This report covers a search for the biaxial strain in the (001) plane that gives HfO2 (P4_2/nmc) a band gap of 4.891 eV within 0.020 eV, based on PBE calculations in CP2K 2026.2. The available settings are limited to -1.6, -0.8, 0, +0.8 and +1.6 %, and no runs are possible in between.

Starting at -0.8 %, the result is 4.817 eV.
Too low. With one point the trend is unknown, so +0.8 % is tried next, giving 4.580 eV.
The last two runs, joined by a straight line, point to roughly -1.30 %. Run at -1.6 %: 4.891 eV.
This is within tolerance of the target, and the search ends.